Here we search 11 silver-doped crystals for a substitution energy of 1.3 eV, allowing 0.2 eV. The calculations use PBEsol in the unnamed plane-wave code and treat one candidate at a time. For reference, we list the distance to the site's neighbours of each candidate. These values come from earlier calculations.

| candidate | crystal structure | defect | mean distance to neighbours (Å) |
|---|---|---|---|
| LiHg3 | P6_3/mmc | Ag-doped, +1.2% biaxial strain in the (0001) plane, cell of 24 atoms | 3.0714 |
| Ge2SnO6 | C2 | Ag-doped, cell of 36 atoms | 1.9951 |
| NiB | Cmcm | Ag-doped, cell of 24 atoms | 2.2826 |
| Cu2ZnSnS4 | I-42m | Ag-doped, cell of 40 atoms | 2.4672 |
| CuAuSn2 | P3m1 | Ag-doped, cell of 36 atoms | 2.7748 |
| InNi | P6/mmm | Ag-doped, cell of 36 atoms | 2.6056 |
| Ba2MgGa7 | P-4m2 | Ag-doped, cell of 40 atoms | 2.6271 |
| ZnGeP2 | I-42d | Ag-doped, cell of 40 atoms | 2.4047 |
| MgPd2Pt5 | I4/mmm | Ag-doped, cell of 32 atoms | 2.7848 |
| CaZnO2 | P3m1 | Ag-doped, cell of 48 atoms | 2.2183 |
| MgZnO2 | Pmc2_1 | Ag-doped, cell of 32 atoms | 2.1944 |

For silver-doped crystals, earlier results suggest a simple trend: the distance to the site's neighbours and the substitution energy tend to move in opposite directions, so a larger distance to the site's neighbours mostly means a lower substitution energy. We let this trend guide the search.

We begin with Ag-doped MgPd2Pt5, which gives 0.2 eV. Since the value is too low, the next candidate should have a smaller distance to the site's neighbours. We take Ag-doped Ba2MgGa7, with 2.6271 Å, which gives 0.1 eV. The result for Ag-doped Ba2MgGa7 moved away from the target, against the rule of thumb, so the distance to the site's neighbours is not all that counts. We continue the search. We are below the target, and a crystal with a smaller distance to the site's neighbours comes next: Ag-doped Cu2ZnSnS4, at 2.4672 Å. Its result is 0.5 eV. The last two results give a linear estimate. The target should lie at a distance to the site's neighbours of about 2.1474 Å. Among those left, Ag-doped MgZnO2 is closest at 2.1944 Å. It yields 6.4 eV. A linear estimate gives a distance to the site's neighbours of about 2.4302 Å. Among the remaining candidates, Ag-doped ZnGeP2 comes closest at 2.4047 Å. It gives 1.4 eV. With this, the target of 1.3 eV is met, and the search among the crystals ends.